Effect of thickness of a film with (11-20) faces on the work function of ZrMoN2 (P-6m2)

Calculations with PBEsol in Quantum ESPRESSO locate the thickness of a film with (11-20) faces that brings the work function of ZrMoN2 (P-6m2) to 3.833 eV, within 0.002 eV. Results are available solely for 4.4, 5.9, 7.3 and 8.8 Å.

A first calculation at 8.8 Å yields 3.838 eV. The next run uses 7.3 Å and gives 3.833 eV. It lies on the only remaining side, because the first run, at an extreme setting, was too high. This meets the target within the tolerance and concludes the search.